This section records a search among 11 crystals of space group Cm for one with a minimum direct gap of 0.427 eV, within 0.070 eV. Each candidate was calculated in turn with vdW-DF-cx in SIESTA 5.4.2.

The table below lists the volume per atom of each candidate, taken from earlier calculations.

```
candidate,volume per atom (Å³)
YBi2SbS6,25.336
GeSnSe2,25.413
SrSn3O4,17.409
ZnPbS2,23.529
AlIn3P4,24.730
WMo3S8,17.493
MgCdS2,24.272
Sn3TeSe4S,26.773
GaInO3,12.228
GaAlN2,11.125
GaAlSb2,29.721
```

For crystals of space group Cm, earlier results indicate that a larger volume per atom mostly goes with a smaller value of minimum direct gap, and I chose the candidates with this in mind.

The first candidate is AlIn3P4, and its minimum direct gap comes out as 1.059 eV. The result lies above the target, so the next candidate was GaAlSb2, with a larger volume per atom of 29.721 Å³. Its result is 0.372 eV. This crystal is the one I was looking for.